The question is at which pressure the lattice parameter c of AlAgAs2P2 (C2) reaches 7.149 Å, within 0.010 Å. We answer it with MACE-MPA-0 calculations in MACE. Only 0, 0.5, 1 and 1.5 GPa are possible settings for a run here.

Starting from 0 GPa, we obtain 7.358 Å. We are too high at the moment. We know that pressure usually shortens the lattice parameters. That points to 1 GPa, which gives 7.226 Å.

Drawing a line through the last two points puts the target near 1.58 GPa. We take 1.5 GPa, the closest option, and get 7.144 Å. This is close enough to 7.149 Å, within the tolerance. The search ends after three runs.